The question is at which pressure the lattice parameter b of CoCuAg2 (Pmm2) reaches 4.3515 Å, within 0.0040 Å. Calculations with PBEsol in VASP 6.6.1 are used to answer it. The accessible settings are limited to 0, 3, 6, 9 and 12 GPa.

The search begins at 3 GPa, which yields 4.4085 Å.

So far the value is too high. The relevant fact is that pressure usually shortens the lattice parameters. Accordingly, 6 GPa is tried next. Its result is 4.3830 Å.

A linear estimate based on the two most recent runs gives about 9.7 GPa. The nearest setting available is 9 GPa, and the result there is 4.3595 Å.

Since the last step fell short, the setting is pushed further to 12 GPa. The result is 4.3376 Å.

No available setting meets the target of 4.3515 Å. The results for 9 GPa and 12 GPa lie on either side of it. 9 GPa comes closest, at 4.3595 Å. Linear interpolation places the target near 10.1 GPa.

The complete sequence of runs is given in the table that follows.

```
pressure (GPa)   b (Å)
3               4.4085
6               4.3830
9               4.3595
12              4.3376
```